I want to know at which share of Si replaced by Sn the density of Si (P6_3/mmc) reaches 3.394 g/cm³, within 0.200 g/cm³. I answer this with PBE calculations in CP2K 2026.2. The available runs cover 0, 25, 50, 75 and 100 % and nothing in between.

The run at 75 % comes out at 4.904 g/cm³. The result lies above the target. I do not yet know which way to go, so I try 50 %, which gives 4.315 g/cm³. The linear estimate from the last two points is 11 %. I take 0 % as the nearest available setting. It gives 2.284 g/cm³. A straight line through the last two runs reaches the target at about 27 %. The nearest setting available is 25 %, which gives 3.496 g/cm³. That is close enough, so no further runs were needed.